# Selecting one of the crystals that contain cobalt by its basal-plane product of resistivity and mean free path

Goal: a basal-plane product of resistivity and mean free path of 8.431 ×10⁻¹⁶ Ω m², within 0.200 ×10⁻¹⁶ Ω m². Candidates: 10 crystals that contain cobalt. Method: PBE in VASP, one candidate per run.

The table lists the volume per atom for each candidate. These values come from earlier calculations.

| candidate | structure | volume per atom (Å³) |
|---|---|---|
| TaNbCo2 | P4/mmm | 14.6 |
| Al3Co | P4/mmm | 14.2 |
| FeCo2Pd | P4mm | 12.4 |
| Fe2CoPd | P-6m2 | 12.7 |
| Fe2CoNi | P4mm | 11.3 |
| CoNiGe | P3m1 | 11.8 |
| Al5Co | P4/mmm | 14.8 |
| Al2CoNi | R3m | 13.0 |
| ZrCoRuSi2 | I-4m2 | 14.7 |
| TiAlCoRh | P4mm | 13.4 |

Among crystals that contain cobalt, earlier results link volume per atom and basal-plane product of resistivity and mean free path: those with a larger volume per atom mostly have a larger basal-plane product of resistivity and mean free path. This helps us pick. First candidate: Al3Co. Result: 9.948 ×10⁻¹⁶ Ω m². Too high. We move to a smaller volume per atom and pick TiAlCoRh, whose volume per atom is 13.4 Å³. This gives 11.329 ×10⁻¹⁶ Ω m². For TiAlCoRh, the value moved the wrong way. The volume per atom alone does not decide the result. We continue. Since the result is too high, we choose a crystal with a smaller volume per atom. This is FeCo2Pd, at 12.4 Å³. Its result is 6.489 ×10⁻¹⁶ Ω m². From a straight line through the two most recent points, a volume per atom of about 12.8 Å³ is expected to meet the target. Among those left, Fe2CoPd (12.7 Å³) is nearest, and its result is 6.114 ×10⁻¹⁶ Ω m². The result for Fe2CoPd moved away from the target. This goes against the rule of thumb. So volume per atom is not all that counts. The search goes on. Since the result is too low, we choose a crystal with a larger volume per atom. This is Al2CoNi, at 13.0 Å³. Its result is 8.489 ×10⁻¹⁶ Ω m². Result: Al2CoNi, with 8.489 ×10⁻¹⁶ Ω m². That meets the target. Runs used: five runs.